Task: find the strain along [11-20] under uniaxial stress at which ScGa2N3 (P6_3mc) has a band gap of 1.96 eV (tolerance 0.01 eV). Calculations are run with PBE in the unnamed plane-wave code. Runs are possible only at the following settings: 0, +0.8, +1.6 and +2.4 %.

Run 1, at 0 %: 2.08 eV. With the first value too high and the first setting already at the edge of the range, all remaining candidates lie on one side. The run at +0.8 % followed, giving 2.03 eV. The last two runs, joined by a straight line, put the target near +1.92 %. At +1.6 %, the nearest available setting, 1.99 eV is obtained. The linear estimate is about +2.20 %. Nearest setting: +2.4 %. Result: 1.94 eV. No setting meets the tolerance. The target of 1.96 eV lies between the results for +1.6 % and +2.4 %, which are neighbouring settings, but neither result is close enough. The closest is +2.4 %, with 1.94 eV. A straight line between the two results reaches the target at about +2.08 %.